## Which pressure gives Y2TaNbO8 (Immm) the wanted band gap

Goal: a band gap of 2.187 eV for Y2TaNbO8 (Immm), within 0.010 eV, by choice of pressure. The runs are done with PBE in SIESTA. Only the settings 0, 5, 10 and 20 GPa are available for runs.

At 5 GPa, the first calculation yields 2.235 eV.

The result exceeds the target. A second run at 0 GPa is needed to see the trend, and it yields 2.182 eV.

The value is close enough to the target, so the search ends after two runs.